Using PBEsol in VASP 6.6.1, we calculate the effective electron mass of 9 crystals that contain antimony one by one until a value of 0.339 mₑ, within 0.020 mₑ, is found. The minimum direct gap of each candidate is known from earlier calculations and is listed in the following table.

```
candidate           minimum direct gap (eV)
AlSbP2 (Cm)                           0.627
K2Al2Sb2O7 (P-3m1)                    3.549
KSbF6 (P4_2/mcm)                      5.031
BaTaSbO6 (P312)                       2.706
LiSbS3 (R3c)                          0.688
Al6SbAs3P2 (P31m)                     1.654
Rb2NbSbO6 (Fm-3m)                     1.983
B3Sb2As (Imm2)                        1.177
LaAl2SbO6 (R32)                       1.854
```

The choice of the next candidate follows a tendency seen in earlier results for crystals that contain antimony, where a larger minimum direct gap mostly goes with a larger effective electron mass. For LaAl2SbO6, the first candidate, the effective electron mass comes out as 0.289 mₑ. The value falls short of the target, so we turn to a larger minimum direct gap and calculate Rb2NbSbO6 (1.983 eV), which yields 0.338 mₑ. This value agrees with the target of 0.339 mₑ within the tolerance, so this crystal is the one looked for.